The biaxial strain in the (001) plane required for a given mean nearest-neighbour distance of YTaO4 (P2/c)

The question considered here is at which biaxial strain in the (001) plane the mean nearest-neighbour distance of YTaO4 (P2/c) reaches 1.973 Å, to within 0.001 Å. It is answered by calculations with PET-OMat-S in UPET. Only the settings -3.6, -2.4, -1.2 and 0 % are accessible to calculation.

Starting at 0 %, one obtains 1.990 Å. The value obtained so far is too high. Since stretching a crystal usually moves its atoms apart, the next run is made at -2.4 %, which gives 1.982 Å. The direction was right, the distance too small. A run at -3.6 %, beyond the last setting, gives 1.973 Å. This result agrees with the target of 1.973 Å within the tolerance, and the search ends after three runs.